The question is at which pressure the minimum direct gap of HfWO5 (Pmn2_1) reaches 0.89 eV, within 0.01 eV. Calculations with PBE in VASP are used to answer it. It should be recorded that runs were possible at 0, 2.5, 5 and 10 GPa and at no other settings.

A first calculation was made at 0 GPa. It gave 0.96 eV. Because the first run was made at the extreme setting and its result was too high, the search can proceed in one direction only. The run at 2.5 GPa followed and gave 0.94 eV. According to a linear estimate based on the last two runs, the target lies at about 8.7 GPa. The nearest possible setting is 10 GPa, and it gave 0.87 eV. With the target between the values at 2.5 GPa and 10 GPa, the intermediate setting 5 GPa was tried. It gave 0.89 eV. The result agrees with the target of 0.89 eV within the tolerance, so no further runs are needed. The search took four runs.